Out of 13 crystals of three elements, I wanted one whose density came to 4.4 g/cm³ within 0.3 g/cm³. I ran PBE calculations in the unnamed plane-wave code, one candidate after another. Each candidate's mean atomic mass was known in advance and is given here.

```
candidate  structure  mean atomic mass (u)
HgPd3C         Pm-3m                 106.4
SnSe2O6       P2_1/c                  41.4
CaSO4         Pmn2_1                  22.7
NbNiMo2      Heusler                  85.9
NbCrN         P4/nmm                  53.0
TiMn2B6         R-3m                  24.7
BiPO4       I4_1/amd                  50.7
TiWO5           Amm2                  44.5
Be4SeS3        P-43m                  26.4
Y4Bi3Sb        Pm-3m                 138.0
ZrSiO4      I4_1/amd                  30.6
CaY6Au         P-6m2                  96.3
Sr3Sn2O7      I4/mmm                  51.0
```

I relied on a trend seen in earlier results for crystals of three elements: a higher mean atomic mass mostly came with a higher density. The search began with NbNiMo2, for which I got 9.4 g/cm³. That was too high, so I took a crystal with a lower mean atomic mass next: CaSO4, with a mean atomic mass of 22.7 u. It gave 2.7 g/cm³. Joining the last two results with a straight line gave about 38.7 u for the mean atomic mass needed. I picked SnSe2O6 (41.4 u), the nearest one left, and got 4.3 g/cm³. That was within the tolerance of the target, so this crystal was the one I was looking for.